We sought, among 13 crystals that contain aluminium, one with an elastic constant C33 of 231.3 GPa, within 10.0 GPa. The elastic constant C33 was calculated for one candidate at a time, using MACE-MPA-0+D3(BJ) in MACE.

Values of the volume per atom from earlier calculations are available for all candidates and are collected in the table below.

| candidate | volume per atom (Å³) |
|---|---|
| YScAlN3 (P3m1) | 11.25 |
| Al5As3P2 (R3m) | 21.66 |
| AlAs (wurtzite) | 22.90 |
| YAlN2 (P3m1) | 14.10 |
| AlSe (R3m) | 24.53 |
| Al4As3PO16 (I-4) | 16.25 |
| ScAl2Ga2In3O12 (R3) | 10.65 |
| Al5GaN6 (P3m1) | 10.60 |
| LuYAl2O6 (P-3m1) | 11.51 |
| LuAl2CNO (R-3m) | 11.64 |
| LaAlO3 (R-3c) | 10.94 |
| Al2AsPO8 (I-4) | 15.92 |
| YAl3O6 (R3) | 9.69 |

The choice of the next candidate was based on earlier results for crystals that contain aluminium, in which a larger volume per atom mostly accompanies a lower elastic constant C33.

The first candidate, LaAlO3, gives an elastic constant C33 of 394.9 GPa.

Being too high, the value calls for a larger volume per atom. For Al4As3PO16, with 16.25 Å³, the result is 49.4 GPa.

Assuming a linear relation between the last two points, the target corresponds to a volume per atom of roughly 13.45 Å³. Among the candidates left, YAlN2 is closest at 14.10 Å³, and it yields 236.8 GPa.

No other candidates were needed, because this crystal meets the target of 231.3 GPa within the tolerance.